The question is which biaxial strain in the (0001) plane gives Li2HCl (R-3m) a volume per atom of 13.8 Å³, within a tolerance of 0.1 Å³. Each step is a calculation with PET-OMat-S, carried out in UPET 0.3.1. Because runs can only be performed at 0, +1, +2 and +3 %, the question comes down to choosing among these settings.

The search begins at 0 %, where the result is 13.2 Å³. It is known that stretching a crystal usually gives it more volume. Since the value found so far is too low, the search shifts accordingly to +1 %, where the result is 13.4 Å³.

A linear estimate from the last two runs points to roughly +3.0 %, so the next run uses the nearest available setting, +3 %, and yields 13.8 Å³. That is within the tolerance, so the search ends there, after three runs.